Here is our question. At which pressure does the mean nearest-neighbour distance of La2TeS2 (I4/mmm) reach 2.91 Å, within 0.01 Å? We answer it with PBE+D3 calculations in SIESTA. Keep in mind that only a few settings are available. They are 0, 2, 4 and 6 GPa.

The first run is at 2 GPa. It gives 2.96 Å. The current value is too high. Here the physics helps, since pressure usually brings the atoms closer together. The next setting is therefore 4 GPa. It gives 2.93 Å. A linear estimate from the last two runs points to about 5.3 GPa. We cannot use that exact value. The closest setting is 6 GPa, and it gives 2.91 Å. That is what we wanted. The target of 2.91 Å is reached within the tolerance, and the search ends after three runs.